Among 9 crystals of space group Imm2, we look for one with a minimum direct gap of 2.1 eV within 0.1 eV. HSE06+D3(BJ) calculations in VASP handle one candidate after the other. The crystal structures come from an earlier relaxation with r2SCAN. We already know the mean atomic mass of every candidate, as the following table shows.

```
candidate   mean atomic mass (u)
GaIn2Sb2As                102.97
Mg5TeSeS3                  42.43
Cd5TeSeS3                  86.48
Zn5TeSeS3                  62.97
Ga3Sb2As                   87.94
Ga3In2As5                  81.34
GaIn2SbAs2                 95.16
AlIn2SbAs2                 88.04
In3SbP2                    88.03
```

For crystals of space group Imm2, earlier results link a higher mean atomic mass to a smaller minimum direct gap in most cases, and the choice of the next candidate follows this trend.

Ga3In2As5 comes first and gives a minimum direct gap of 0.8 eV.

Too low, so we choose Zn5TeSeS3, whose mean atomic mass is lower at 62.97 u. Its result is 2.2 eV.

This is the crystal the search looks for, so the search stops.